**Search over pressure for a chosen density in SnPbBiSb (R3m)**

At which pressure does the density of SnPbBiSb (R3m) come to 7.92 g/cm³, within 0.02 g/cm³? Calculations with PBE in VASP 6.6.1 are used to answer this. Calculations are available only at the following settings: 0, 0.5, 1 and 1.5 GPa.

The first run, at 0.5 GPa, gives 7.97 g/cm³. It is known that pressure raises the density. With the current value too high, the next run therefore uses 0 GPa and returns 7.85 g/cm³. No setting meets the tolerance. The neighbouring settings 0 GPa and 0.5 GPa give results on either side of the target of 7.92 g/cm³, but neither is close enough. The nearer is 0.5 GPa, at 7.97 g/cm³, and linear interpolation between the two places the target at about 0.29 GPa.